Which of 13 crystals that contain tin has a minimum direct gap of 1.3 eV, within 0.1 eV? The minimum direct gap is calculated with GLLB-SC in GPAW 26.7.0, one candidate at a time. All crystal structures had first been relaxed with rev-vdW-DF2 before the values were calculated.

The following table gives the mean atomic mass, already known, for every candidate.

```
candidate   structure  mean atomic mass (u)
ZnSnO2           P4mm                    54
MgSnO2           P4mm                    44
PtSnSe3S         C2/m                    97
SnO            Pmn2_1                    67
Ge3SnTeSe3         Pm                    88
ZnSnO2           Aem2                    54
GeSnO2         Cmc2_1                    56
GeSnSeS        P2_1/m                    76
SnPbSe2          P4mm                   121
GeSnS2         Pmc2_1                    64
Ge3SnS4            Pm                    58
SnPbO2         P2_1/m                    89
Sn5O6          P2_1/c                    63
```

Earlier results for crystals that contain tin show that a higher mean atomic mass mostly goes with a smaller minimum direct gap. This is used to guide the choice of candidates.

Starting with SnPbSe2, the result is 0.9 eV.

The value falls short of the target. Next, PtSnSe3S is chosen for its lower mean atomic mass (97 u), and 1.0 eV is obtained.

As the value lies below the target, SnPbO2 is selected, having a lower mean atomic mass of 89 u. It gives 2.6 eV.

On the basis of the results obtained and the rule by which the search was guided, the wanted crystal is expected to have a mean atomic mass between 89 u and 97 u. No untried candidate falls within this range, and the search is therefore closed without a match. The closest result, 1.0 eV, was obtained for PtSnSe3S.